Objective: a volume per atom of 33.27 Å³ ± 0.70 Å³ among 12 crystals that contain carbon. Method: PBE in the unnamed plane-wave code, one candidate per run.

Candidates and their known mean atomic masses:

| candidate | structure | mean atomic mass (u) |
|---|---|---|
| ReSbC3 | P6/mmm | 69 |
| Hf3C | Cu3Au type | 137 |
| Mg3ZnC | Pm-3m | 30 |
| NaC2 | Pmmn | 16 |
| La3Hf2C4 | P6/mmm | 91 |
| Ti2RuC3 | P-3m1 | 39 |
| HfC5 | P4/mmm | 40 |
| Si2C | P-62m | 23 |
| Zr2C | Fmmm | 65 |
| Ba3PtC | Pm-3m | 124 |
| Nb4C | F-43m | 77 |
| Mo2C3 | R-3m | 46 |

Guiding rule, from earlier results for crystals that contain carbon: the mean atomic mass and the volume per atom mostly rise together, so a higher mean atomic mass points to a larger volume per atom. Run 1: NaC2, 14.76 Å³. Below target. The next candidate, Ba3PtC, has a higher mean atomic mass of 124 u and returns 33.45 Å³. That matches the target of 33.27 Å³, so this crystal is the one sought. The search is complete after two runs.